**Selection among crystals with the zinc-blende structure by degree of spin polarisation near the Fermi level**

Which of 9 crystals with the zinc-blende structure has a degree of spin polarisation near the Fermi level of 60.2 %, within 3.0 %, is determined by calculating the degree of spin polarisation near the Fermi level of one candidate at a time with PBE in VASP. Values of volume per atom for the candidates, as obtained in earlier calculations, are collected below.

```
candidate  volume per atom (Å³)
FeGe                       19.9
MnSi                       19.9
ErS                        30.1
CrP                        18.6
FeS                        15.2
CrSe                       24.5
NdO                        20.1
FeSi                       17.3
MoP                        19.9
```

Earlier results for crystals with the zinc-blende structure show that those with a larger volume per atom mostly have a higher degree of spin polarisation near the Fermi level. This guides the choice of candidates.

The first candidate is FeGe, with a calculated degree of spin polarisation near the Fermi level of 71.5 %. As the result lies above the target, FeSi is chosen next for its smaller volume per atom of 17.3 Å³. It yields 71.3 %. This is above the target, so a crystal with a smaller volume per atom is taken next: FeS, with a volume per atom of 15.2 Å³. It gives 24.5 %. The search concludes with no crystal identified. By the guiding rule and the values obtained in three runs, the volume per atom of the wanted crystal should lie between 15.2 Å³ and 17.3 Å³. Among the candidates not yet tried, none has a volume per atom in that range. Of the results, FeSi came closest, at 71.3 %.